Finding a given minimum direct gap among crystals that contain sodium

A minimum direct gap of 1.92 eV, within 0.20 eV, is sought among 10 crystals that contain sodium. The minimum direct gap of each candidate is obtained separately from an MS2 calculation in VASP. Atomic positions and cells were taken from a prior relaxation with PBEsol. The mean atomic mass of every candidate is already known and is listed below.

| candidate | mean atomic mass (u) |
|---|---|
| Na2Ge2Br3Cl3 (P-4m2) | 53.7 |
| NaHO (P2_1/m) | 13.3 |
| NaBr (rock salt) | 51.4 |
| Na3Li2F5 (R-3m) | 17.8 |
| NaCl (rock salt) | 29.2 |
| NaTlO2 (R-3m) | 64.8 |
| NaF (rock salt) | 21.0 |
| NaSbTe2 (R-3m) | 100.0 |
| NaIn2AgS4 (C2/m) | 61.1 |
| NaH (rock salt) | 12.0 |

Among crystals that contain sodium, a higher mean atomic mass has generally gone together with a smaller minimum direct gap in earlier results, which helps to decide which candidate to try. Starting with Na2Ge2Br3Cl3, the calculation gives 0.38 eV. That is too low, so a crystal with a lower mean atomic mass is chosen next: NaCl, whose mean atomic mass is 29.2 u. It gives 5.87 eV. By a linear estimate from the last two results, the target corresponds to a mean atomic mass near 46.8 u. The closest remaining candidate is NaBr (51.4 u), which yields 4.98 eV. After three runs, the closest result remains that of Na2Ge2Br3Cl3, at 0.38 eV. The search rule and the values obtained so far indicate that the wanted crystal has a mean atomic mass between 51.4 u and 53.7 u, and as no untried candidate lies in that range, the search ends without a match.